At which strain along [100] under uniaxial stress does LaYAl2O6 (I-42m) reach a uniaxial stress of 2.96 GPa, within 0.40 GPa? We settle this with SevenNet-0 calculations done in SevenNet. We can run the calculation at -1.6, -0.8, +0.8 and +1.6 %, but not at settings between these values.

At +1.6 %, the starting point, the result is 3.78 GPa. Our current value was too high. Physics helps here: more stretching needs more tensile stress. That fixes the side of the next setting, -0.8 %, and the run there gave -1.99 GPa. The target lies between the results at -0.8 % and +1.6 %, so the next run is at +0.8 %, between the two. It gives 1.92 GPa. No available setting meets the tolerance. The neighbours +0.8 % and +1.6 % bracket the target of 2.96 GPa, yet both miss it. Of the two, +1.6 % comes closest with 3.78 GPa, and interpolating linearly between them puts the target near +1.25 %.

The following table gives every run from this report, listed in the order in which it was done.

| strain (%) | uniaxial stress (GPa) |
|---|---|
| 1.6 | 3.78 |
| -0.8 | -1.99 |
| 0.8 | 1.92 |